In this exercise we ask at which biaxial strain in the (001) plane the minimum optical phonon frequency of SiCN2 (Pmn2_1) reaches 138 cm⁻¹, within 3 cm⁻¹. We answer it with PBEsol calculations in VASP 6.6.1. For this exercise, a calculation can be done at 0, +1, +2 and +3 %, but not in between or beyond these values.

Our first try is at 0 %, and it comes out at 155 cm⁻¹. We began at one end of the range and got a value above the target. The search can only continue in one direction now. Trying +1 % gives 137 cm⁻¹. The result falls within the tolerance, so the search is finished after two runs. Interpolated between the calculated points, the exact value of 138 cm⁻¹ falls near +0.94 %.